# A target volume per atom among crystals that contain cadmium

Calculations with r2SCAN in VASP 6.6.1 are run on 16 crystals that contain cadmium in turn. The aim is a volume per atom of 14.397 Å³. The tolerance is 0.900 Å³. The mean atomic mass of every candidate is already known and is listed below.

```
candidate,structure,mean atomic mass (u)
TaCdSe2,P-6m2,113
Na2CdSn,P6_3/mmc,69
ZnCdGe4O10,Amm2,39
GaCd2AgO4,I-42m,58
Cs5Cd2As3,I4/mmm,111
Mg5CdO6,P-6m2,27
MgCdSnS3,P3m1,59
Zn3CdHg2S6,P1,75
Cd3HgTeSeS2,Amm2,101
Cd4SiGe3As4P4,P1,70
ZrCdCu2Se4,I-42m,81
Cd7Sb,P4/mmm,114
MgZnCd2O4,Pmmm,47
Mg5CdTe6,Cm,83
CdTiO3,I4/mcm,42
Al2CdSO3,R-3m,35
```

Among crystals that contain cadmium, a higher mean atomic mass mostly goes with a larger volume per atom. The search uses this to choose the next candidate. Candidate one is Mg5CdO6. It yields 11.934 Å³. The value is too low. Al2CdSO3 is calculated next, because its mean atomic mass of 35 u is higher. The result is 12.350 Å³. The linear estimate through the last two points is a mean atomic mass of about 74 u. No remaining candidate matches it exactly. Zn3CdHg2S6 is nearest, at 75 u, and gives 22.482 Å³. A linear estimate from the last two results points to a mean atomic mass of about 43 u. The closest remaining candidate is CdTiO3, with 42 u. Its result is 11.137 Å³. A straight line through the last two results puts the target at a mean atomic mass of about 51 u. Among the remaining candidates, MgZnCd2O4 comes nearest, at 47 u. It gives 11.660 Å³. The value falls short of the target. A crystal with a higher mean atomic mass is chosen next: GaCd2AgO4, at 58 u. It gives 14.961 Å³. This crystal is the one that was looked for. The search ends here.